### Finding the share of P replaced by As that gives TaNbP2 (Cm) a desired density

At which share of P replaced by As does the density of TaNbP2 (Cm) come to 8.99 g/cm³, within a tolerance of 0.06 g/cm³? To answer this, a series of PBEsol calculations was run in VASP. Calculations are available only at 0, 16.7, 50, 83.3 and 100 %, so the answer can be given only in terms of these settings.

Starting at 16.7 %, the first run returns 9.23 g/cm³.
With the value too high and only one point available, it is unclear which way the setting should move, so a further run is made at 83.3 %, where the result is 10.08 g/cm³.
Turning back, since the last step went the wrong way, the next run at 0 % gives 8.99 g/cm³.
No further calculation is required, as this result already lies within the tolerance.